Searching crystals of space group P4/mmm for a given density

Consider 11 crystals of space group P4/mmm. Using PBE in VASP, we calculate the density candidate by candidate until one reaches 5.071 g/cm³ within 0.200 g/cm³.

The table below gives the mean atomic mass of each candidate, which is known in advance.

```
candidate,mean atomic mass (u)
Al3O2,22.59
SnS4,49.39
TiMoGe4,72.39
Y2ZnB4,40.92
NiSi,43.39
TbOsB,119.99
Na3Rh,42.97
Tl2S3,100.99
RbSrSi2,57.31
Ho2Sb2N,117.48
TaSi2,79.04
```

Among crystals of space group P4/mmm, earlier results show that a higher mean atomic mass mostly goes with a higher density. This trend helps us decide which candidate to try next.

Beginning with NiSi, we find 6.331 g/cm³.

Since the result is too high, we choose Al3O2, whose mean atomic mass of 22.59 u is lower. The calculation gives 2.225 g/cm³.

Joining the last two results by a straight line, we expect the target near a mean atomic mass of 37.01 u. The closest remaining candidate is Y2ZnB4, at 40.92 u, which yields 4.981 g/cm³.

This is the crystal we were looking for, and it took three runs to find it.